Calculations with PET-OMat-S (UPET) were used to establish which share of N replaced by C brings the Poisson's ratio of TaNbN2 (C2) to 0.2885, with a tolerance of 0.0010. Only the settings 33.3, 66.7, 83.3 and 100 % were accessible in the calculations.

The first run, at 33.3 %, gives 0.2658. At the outermost setting the value already fell short of the target, which leaves settings on one side only. Of these, 66.7 % is run next, with a result of 0.2761.

Still short of the target, the search continues further on at 83.3 %, where the result is 0.2792. Moving in the same direction but further, to 100 %, yields 0.2890. That is close enough to 0.2885, and the search concludes after four runs.